The task is to pick from 14 crystals that contain tantalum the one whose density comes within 0.40 g/cm³ of 9.01 g/cm³. Calculations with PBEsol in VASP 6.6.1 are run for one candidate at a time. We begin with the mean atomic mass, already known for each candidate and collected in the table.

```
candidate	structure	mean atomic mass (u)
TaNb4C5	P-6m2	61.3
TiTaAlRu	P4mm	89.2
ScTaPb2O6	P4/mmm	73.6
Ta3VS10	Amm2	65.3
Ti2TaNbO8	Pnc2	41.5
Ta4Nb	I4/m	163.3
TaSnPbC	P3m1	129.7
BaCaTa2O6	I-42m	63.5
Ta2CS	P6_3/mmc	101.5
TaNbSi3C5	P3m1	41.8
TaW3C4	Pm-3m	97.6
TiTaO4	R-3m	48.8
TaNbN2	Fdd2	75.5
Ca2TaBiO6	P4/mmm	56.6
```

Earlier results for crystals that contain tantalum show that those with a higher mean atomic mass mostly have a higher density, and we use this to guide the choice among the candidates.

We start with TaSnPbC, for which the calculation gives 10.19 g/cm³. The value lies above the target, so the next candidate should have a lower mean atomic mass. We take Ta2CS, with 101.5 u, and obtain 12.65 g/cm³. The step to Ta2CS went against the rule of thumb and away from the target. The mean atomic mass alone does not settle the matter, so we go on. We are above the target and therefore move to a lower mean atomic mass. For Ta3VS10, at 65.3 u, we find 4.00 g/cm³. A straight line through the last two results puts the target at a mean atomic mass of about 86.3 u. Of the candidates left, TiTaAlRu comes nearest with 89.2 u, and it gives 9.48 g/cm³. Since the result is too high, we choose TaNbN2, whose mean atomic mass of 75.5 u is lower. The calculation gives 12.00 g/cm³. With TaNbN2 the value moved the wrong way, which shows that the mean atomic mass is not the only thing that matters. We carry on. We are above the target and therefore move to a lower mean atomic mass. For ScTaPb2O6, at 73.6 u, we find 9.18 g/cm³. ScTaPb2O6 meets the target with 9.18 g/cm³, after six runs.